A series of PBEsol calculations with the unnamed code was used to identify the pressure at which the density of TlInTe2 (I4/mcm) comes to 8.60 g/cm³, within 0.10 g/cm³. Calculations are available only at the following settings: -1, 0, 0.3, 0.7, 1.5, 3, 5, 7.5 and 10 GPa.

At 0 GPa, the calculation gives 7.58 g/cm³.
Because pressure raises the density, a value that is too low indicates on which side the target lies. The next run was therefore made at 0.7 GPa and yielded 7.77 g/cm³.
A straight line through the last two runs reaches the target at about 3.76 GPa. The nearest available setting, 3 GPa, gives 8.29 g/cm³.
From a linear estimate based on the last two runs, the target should be reached near 4.37 GPa. The run at 5 GPa, the nearest available setting, gives 8.65 g/cm³.
With the target of 8.60 g/cm³ reproduced within the tolerance, the search is complete.